Selecting crystals of space group Pmm2 by their Debye temperature: a worked example

This search goes through 9 crystals of space group Pmm2 to find one with a Debye temperature of 274 K, within 8 K. Candidates are calculated one by one with PBEsol, using VASP 6.6.1.

The following table gives the volume per atom of the candidates, taken from earlier calculations.

```
candidate    volume per atom (Å³)
CoCu3                        11.1
CaTi2PbO6                    12.6
MnCoB4                        7.6
Cd3HgSe2S2                   26.7
Al2Ga2BiSb3                  29.6
ZnCdTeSe                     28.0
AlGa2InSb4                   30.2
Zn4TeSe3                     23.7
In3BAs2P2                    22.5
```

Among crystals of space group Pmm2, a larger volume per atom mostly goes with a lower Debye temperature, as earlier results show. We use this to choose among the candidates.

Starting with Zn4TeSe3, we obtain 259 K. To raise the result, we choose a smaller volume per atom. The candidate In3BAs2P2 (22.5 Å³) gives 269 K. No further crystals need to be checked, because this result is within the tolerance. This crystal is the one that was looked for.